Using PBE in GPAW 26.7.0 with local orbitals, we calculate the band gap of 13 crystals that contain silicon one at a time until one comes to 2.31 eV, within 0.20 eV. The crystal structures had been relaxed with PBEsol before these calculations. The table below lists the known mean atomic mass of each candidate.

```
candidate,mean atomic mass (u)
Si2Ge3Sn (P3m1),65.46
Sc2Si2O7 (C2/m),23.46
Ti3SiSe8 (C2/m),66.95
Si3CO8 (Cmmm),18.69
VSiC2 (P6_3mc),25.76
Si6GeSn (Pm),44.98
SiO2 (P3_121),20.03
CoSi (P6_3/mmc),43.51
SnSiO4 (P2),35.13
ZrSiO4 (P2),30.55
HfSiSnC (P3m1),84.32
ZrSiC2 (P6_3mc),35.83
Si8Ge2SnC (P1),41.72
```

To choose the next candidate, we rely on a trend seen in earlier results for crystals that contain silicon: a higher mean atomic mass mostly comes with a smaller band gap.

The first candidate is ZrSiO4, and its band gap comes out as 4.32 eV. To bring the result down, we choose Si6GeSn, whose mean atomic mass is higher at 44.98 u. The calculation gives 0.30 eV. Drawing a straight line through the last two points, we expect the target at a mean atomic mass of roughly 37.77 u. ZrSiC2, with 35.83 u, is nearest among those left. Its result is 0.82 eV. The value is too low. SnSiO4 has a lower mean atomic mass, namely 35.13 u, so it comes next, giving 2.36 eV. So this is the crystal in question, and no further candidates need to be checked.